Calculations with WC in SIESTA were used to find the biaxial strain in the (0001) plane at which YCuO2 (R-3m) attains a minimum direct gap of 2.69 eV, within 0.01 eV. Runs are restricted to the settings 0, +0.8, +1.6 and +2.4 %.

At 0 %, the first calculation yielded 2.74 eV. Since the first run, at the outermost setting, gave too high a value, only one direction was left open. Accordingly, +1.6 % was examined next, and 2.69 eV was obtained. The value agrees with the target of 2.69 eV within the tolerance, and the search was therefore stopped after two runs.